### Finding the share of Nb replaced by V that gives TaNb5N6 (P-62m) the wanted mean nearest-neighbour distance

Goal: find the share of Nb replaced by V at which the mean nearest-neighbour distance of TaNb5N6 (P-62m) reaches 2.0741 Å, within 0.0060 Å. Calculations with r2SCAN in VASP answer this. Possible settings: 0, 20, 60, 80 and 100 % only.

Starting at 0 %: 2.2028 Å. Result too high at the extreme setting used first. Only one side is left to try, starting with 60 %: 2.1126 Å. A straight line through the last two runs reaches the target at about 86 %. The nearest available setting is 80 %, which gives 2.0874 Å. The step helped but fell short. Continuing to 100 % gives 2.0557 Å. The target of 2.0741 Å is bracketed by 80 % and 100 %, adjacent settings whose results both fall outside the tolerance. The nearer one is 80 % (2.0874 Å). By straight-line interpolation the target would be reached at about 88 %.

Runs described so far, listed in the order made:

```
share replaced (%)	mean nearest-neighbour distance (Å)
0	2.2028
60	2.1126
80	2.0874
100	2.0557
```